Using r2SCAN+rVV10 in the unnamed plane-wave code, I calculate the minimum direct gap of one candidate at a time until one of 8 sheets that contain chlorine reaches 3.6 eV, within 0.2 eV. From earlier calculations I already know the mean nearest-neighbour distance of each candidate:

| candidate | form | mean nearest-neighbour distance (Å) |
|---|---|---|
| Ti2BrN2Cl | 3 layers | 2.1720 |
| TiAsCl | single layer | 2.5059 |
| Sc2CCl2 | 3 layers | 2.4309 |
| ZnCl2 | single layer | 2.4549 |
| LiBiBr2Cl2 | 2 layers | 2.6650 |
| Hf4BrN4Cl3 | single layer | 2.2889 |
| Ti4BrN4Cl3 | single layer | 2.1569 |
| MgCl2 | single layer | 2.4999 |

Earlier results for sheets that contain chlorine show that those with a larger mean nearest-neighbour distance mostly have a larger minimum direct gap. I use this to guide my choice.

First I calculate TiAsCl, which gives 1.2 eV. To bring the value up, I go to a crystal with a larger mean nearest-neighbour distance: LiBiBr2Cl2 (2.6650 Å). It gives 3.5 eV. This is the crystal I was looking for, so the search ends here.